# Screening crystals of three elements for a target volume per atom

The search covers 11 crystals of three elements. Sought: a volume per atom of 17.134 Å³ within 0.300 Å³, calculated with PBEsol in VASP 6.6.1, one candidate per run. Known in advance for all candidates: the mean atomic mass.

```
candidate,structure,mean atomic mass (u)
YCo2B2,I4/mmm,45.7
MnNi2Pt,Cmmm,91.9
YGaN2,R3m,46.7
Mg3Au8Pd,P-4m2,146.3
InSbTe2,R-3m,122.9
Cd4SO3,Pm-3m,66.2
NiPt3As8,R-3,103.6
Al3RhRu2,Cmmm,64.3
Al2CoRu,I4mm,53.5
HfV3O8,C222,38.3
AuPtGe8,C222,97.3
```

Among crystals of three elements, those with a higher mean atomic mass have mostly had a larger volume per atom in earlier results. The choice follows this trend. First run on Al3RhRu2: 13.149 Å³. Being below the target, this result points to a crystal with a higher mean atomic mass. MnNi2Pt, whose mean atomic mass is 91.9 u, gives 12.293 Å³. MnNi2Pt does not follow the rule of thumb: its result is further from the target. Other factors besides the mean atomic mass play a part. Since the value is below the target, NiPt3As8 follows, with its higher mean atomic mass of 103.6 u. It gives 17.311 Å³. The target was 17.134 Å³, and this crystal meets it. Search stopped after three runs.